# Biaxial strain in the (0001) plane and the mean nearest-neighbour distance of Co3RuSi8 (R-3m)

Question: at which biaxial strain in the (0001) plane does the mean nearest-neighbour distance of Co3RuSi8 (R-3m) reach 2.2856 Å, within 0.0007 Å? Calculations with PBEsol in VASP answer it. Only the following settings are available: -1.2, 0, +1.2 and +2.4 %.

Start at +2.4 %. Result: 2.3005 Å. Because stretching a crystal usually moves its atoms apart and the current value is too high, the next setting to try is +1.2 %. This yields 2.2958 Å. By a linear estimate the target lies near -1.4 %. The nearest setting available is -1.2 %. Result: 2.2857 Å. The result is close enough to the target 2.2856 Å. No further run is needed.